Target: a minimum direct gap of 3.01 eV for SiS2 (I-42d), within 0.01 eV. Setting varied: biaxial strain in the (001) plane. Method: PBEsol in FLEUR MaX-R8.1. Values are available at -4.5, -3, -1.5 and 0 %. Other settings have no entries.

First run: at -3 %, 2.84 eV. The result is below the target. A second run at -4.5 % shows the direction. It gives 2.76 eV.

A linear estimate places the target at about +0.2 %. So the next run is at 0 %, which gives 3.01 eV. That is within the tolerance. In total the search took three runs.

The table below lists all runs described above, in the order they were made.

```
strain (%)  minimum direct gap (eV)
-3                             2.84
-4.5                           2.76
0                              3.01
```